The biaxial strain in the (0001) plane is varied until the effective hole mass of Mo2TeSe2S (P3m1) lies within 0.020 mₑ of 1.193 mₑ. The effective hole mass is obtained with PBE+D3(BJ) in VASP 6.6.1. Only the settings -1.5, -0.75, 0, +0.75 and +1.5 % are available for calculation.

A first calculation at 0 % gives 1.000 mₑ.
The result is below the target. A second run at -1.5 % is needed to find the direction. It gives 1.198 mₑ.
This result matches the target of 1.193 mₑ within the tolerance. The search ends here, after two runs.